### Adjusting strain along [010] under uniaxial stress to reach a target minimum direct gap for Si2CO6 (C2)

I want the strain along [010] under uniaxial stress that brings the minimum direct gap of Si2CO6 (C2) to 6.71 eV, within 0.01 eV, and I find it through PBE+D3 calculations in Quantum ESPRESSO 7.5. For the structures, I used the result of a relaxation with LDA done before these runs. The workflow only runs at a fixed set of settings, so I can choose among -2.4, -1.2, 0, +1.2 and +2.4 % and no other values.

At 0 %, the first calculation yields 6.67 eV. This is too low. To learn which way to move, I run a second point at -2.4 %, which gives 6.76 eV. The straight line through the last two results crosses the target at about -1.1 %. At the nearest setting, -1.2 %, I get 6.71 eV. That is within the tolerance, so the search stops here.